**Finding the strain along [100] under uniaxial stress that gives In3Sb2As (Imm2) a chosen transverse strain**

The aim is to find the strain along [100] under uniaxial stress at which In3Sb2As (Imm2) has a transverse strain of 0.223 %, within 0.040 %. The runs use PBEsol in CP2K. Runs can be made at -1.5, -0.75, +0.75 and +1.5 % only.

At +0.75 %, the first result is -0.237 %. The last result was too low. In general, a crystal that is stretched in one direction usually shrinks across it. This led to -0.75 % as the next setting, with a result of 0.212 %. This is within the tolerance, and the search ended.